Which of 9 crystals of space group Cm has a minimum optical phonon frequency of 18.72 cm⁻¹ within 3.00 cm⁻¹? To answer this, candidates were calculated one after another using PET-OMAD-S as implemented in UPET. For reference, the values of bulk modulus obtained in earlier calculations are summarised below for all candidates.

```
candidate	bulk modulus (GPa)
GaIn3Te3Se	46.40
GeSn3Pb3	35.78
Al2GaSb2P	58.64
Li2HgSnSe3S	34.40
Zr3Hf3SiC2N3	202.42
InB2Bi2As	68.38
YSc3Al2N6	144.15
Al3Ga3InAs7	62.94
Ga3In3Sb5P	47.61
```

Previous results for crystals of space group Cm show a general tendency for the minimum optical phonon frequency to be higher when the bulk modulus is higher, and candidates were chosen with this in mind.

For Zr3Hf3SiC2N3, taken first, the result is 103.64 cm⁻¹.

This is too high, so a crystal with a lower bulk modulus was chosen next: InB2Bi2As, with a bulk modulus of 68.38 GPa. It gives 20.53 cm⁻¹.

This crystal is therefore the one sought, and the search ends here.